# Searching among films that contain tin for a chosen work function

Which of these 12 films that contain tin has a work function of 4.71 eV, within 0.05 eV? To find out, we calculate the work function candidate by candidate, with PBE in Quantum ESPRESSO.

For reference, we list the mean nearest-neighbour distance of each candidate. These values come from earlier calculations.

```
candidate       crystal structure                     film  mean nearest-neighbour distance (Å)
Sn4Sb(001)                      –   8 Å, Sb at the surface                               3.0719
HfSn2(0001)                P6_222                   10.3 Å                               2.9545
In2AgSn(110)               P4/mmm                    7.0 Å                               3.0704
SnP(001)                rock salt                   16.8 Å                               2.7389
GeSn(010)                    Fmmm                   10.9 Å                               2.7473
Sn3N4(0001)                P6_3/m                    8.7 Å                               2.0312
Si6SnPb(11-20)                R3m                    4.1 Å                               2.4638
NiCuAgSn(110)               F-43m                    8.9 Å                               2.6328
Si2Sn3(110)                     –  10 Å, Si at the surface                               2.8220
Sn2Bi3(11-20)                   –  12 Å, Sn at the surface                               3.0268
Mg2SiSnN4(100)                I-4                   11.8 Å                               1.8783
In2AuSn2(001)                C2/m                    6.4 Å                               2.9656
```

In earlier results for films that contain tin, crystals whose mean nearest-neighbour distance is larger mostly have a work function that is smaller. This gives us a reasonable order in which to try the candidates. We begin with Sn2Bi3(11-20), which gives 3.95 eV. The result is below the target. We therefore choose a candidate with a smaller mean nearest-neighbour distance, namely Si6SnPb(11-20) at 2.4638 Å, and obtain 4.73 eV. This crystal is the one we were looking for, so the search ends here.